### The biaxial strain in the (100) plane that brings NbAs (I4_1md) to the wanted volume per atom

You want to know what biaxial strain in the (100) plane brings the volume per atom of NbAs (I4_1md) to 18.027 Å³, give or take 0.060 Å³. I find out with PBE in ABINIT. The available runs cover -3, -1.5, 0, +1.5 and +3 %, with nothing in between.

My first run is at 0 %. It gives 17.722 Å³. The value so far is too low. Since stretching a crystal usually gives it more volume, I move to +1.5 %, which gives 18.013 Å³. This lies within the tolerance, so I stop the search.